At which strain along [110] under uniaxial stress does the mean nearest-neighbour distance of ZnCu2GeSe4 (I-4) reach 2.3983 Å, within 0.0006 Å? I answer this with PET-MAD-S 1.6 calculations in UPET. I can run calculations only at the following settings: -3, -2, -1 and 0 %.

The first run, at 0 %, gives 2.4095 Å. Result so far: too high. It is known that stretching a crystal usually moves its atoms apart, which points to -1 %. That run gives 2.4052 Å.

A straight line through the last two runs reaches the target at about -2.6 %. The nearest available setting is -3 %, which gives 2.3981 Å. The value is close enough to 2.3983 Å, so I end the search after three runs.